The aim here is to find the biaxial strain in the (001) plane at which the volume per atom of TiNbSi4 (Amm2) comes to 14.275 Å³, within 0.050 Å³. Each step is a PBE calculation run in VASP. Calculations are available only at -4.5, -3, -1.5 and 0 %, so the answer has to be one of these settings.

At 0 %, the starting point, the result is 14.674 Å³. With the value too high, the relevant fact is that stretching a crystal usually gives it more volume. Accordingly the next run uses -3 %, giving 14.154 Å³. Since the target falls between the values at -3 % and 0 %, we try -1.5 %, which lies in between, and obtain 14.405 Å³. The results for the adjacent settings -3 % and -1.5 % straddle 14.275 Å³, and neither is close enough. Of the two, -3 % is nearer, giving 14.154 Å³. Drawing a straight line between the two results, one would expect to reach the target at about -2.3 %.